The target is a lattice parameter a of 3.0210 Å for Nb3VN4 (R-3m), with a tolerance of 0.0030 Å. The setting varied is pressure. Each run is a PET-MAD-S 1.6 calculation in UPET. Runs are available only at 0, 4, 8 and 16 GPa.

Starting at 0 GPa gives a value of 3.0516 Å.

The last result was too high. The choice of the next setting follows from the fact that pressure usually shortens the lattice parameters. That setting is 8 GPa. It yields 3.0206 Å. The result meets the target within the tolerance. No further runs are needed.